Search over biaxial strain in the (001) plane for a target mean nearest-neighbour distance of Nb5Ge3 (I4/mcm)

The aim was to find the biaxial strain in the (001) plane at which the mean nearest-neighbour distance of Nb5Ge3 (I4/mcm) reached 2.640 Å, within 0.003 Å. Each run was a MACE-MPA-0 calculation in MACE. Only -2, -1, 0, +1 and +2 % were available as settings for the runs.

A first run was made at +1 %, giving 2.651 Å. At this point the result was too high. It is known that stretching a crystal usually moves its atoms apart, so the search moved to -1 %. This gave 2.625 Å. From the last two runs, a linear estimate placed the target near +0.2 %. The closest setting that could be used was 0 %, where the value was 2.638 Å. That value was close enough to 2.640 Å, and the search stopped there, having taken three runs.